# Tuning the minimum direct gap of SiGe5N8 (I-4) by biaxial strain in the (001) plane

We ask at which biaxial strain in the (001) plane the minimum direct gap of SiGe5N8 (I-4) reaches 3.57 eV, within 0.02 eV. HSE06@PBE calculations in GPAW 26.7.0 answer this. Structural relaxation was done separately, with PBE. Calculations are available only at -2, -1, 0, +1 and +2 %.

A first run at +1 % yields 3.36 eV.

Too low so far. With one run, the way is unclear. We test +2 %, which gives 3.20 eV.

A straight line through the last two runs reaches the target at about −0.3 %. The nearest available setting is 0 %. It gives 3.49 eV.

The last two runs suggest, by a straight line, about −0.6 %. The closest setting we can use is −1 %. It yields 3.61 eV.

Results for −1 % and 0 % enclose the target of 3.57 eV. These settings are neighbours, and both miss the tolerance. The best result is 3.61 eV, for −1 %. Interpolating linearly gives an estimate of about −0.7 %.